Which of 11 crystals of space group P-3m1 has an effective electron mass of 0.47 mₑ, to within 0.03 mₑ? We calculate the effective electron mass for one candidate at a time, using PBE in the unnamed plane-wave code. Here is the minimum direct gap of each candidate, as found in earlier calculations.

```
candidate   minimum direct gap (eV)
V2Ag4O7                         0.6
Cs2LiPb3I9                      1.5
BaSr2Sn3O9                      1.1
Cs2RbGe3I9                      0.6
Mg2PbSe2S                       1.5
LaAl2BiO6                       2.5
BaSr2Hf3O9                      3.9
ZrHf2Pb3O9                      2.5
Ba3Nb2ZnO9                      3.1
Zr2HfO6                         3.7
Lu2Ge2O5                        1.0
```

Earlier results for crystals of space group P-3m1 show that those with a larger minimum direct gap mostly have a larger effective electron mass. We use this to guide our choice. Our first calculation is for BaSr2Sn3O9, and it gives 0.16 mₑ. Since the value is too low, we look for a larger minimum direct gap. LaAl2BiO6 has 2.5 eV, and its result is 0.47 mₑ. That is close enough to the target of 0.47 mₑ, so the search ends with this crystal.